The biaxial strain in the (001) plane is sought at which the minimum direct gap of ZrHfO4 (P-4m2) comes to 6.074 eV, within 0.004 eV. The minimum direct gap is calculated with G0W0@PBE in VASP. The geometries used here come from a relaxation with PBE. Restriction: the setting is limited to -2.25, -1.5, -0.75 and 0 %.

First run, at 0 %: 5.946 eV. The starting setting was at one end of the range, and it fell short. Hence only settings on the opposite side are left, and -0.75 % is tried next, giving 6.011 eV. The linear estimate is about -1.48 %, and the nearest setting available is -1.5 %. It gives 6.073 eV. This is within the tolerance, and the search ends.

The following table gives every run above, in chronological order.

| strain (%) | minimum direct gap (eV) |
|---|---|
| 0 | 5.946 |
| -0.75 | 6.011 |
| -1.5 | 6.073 |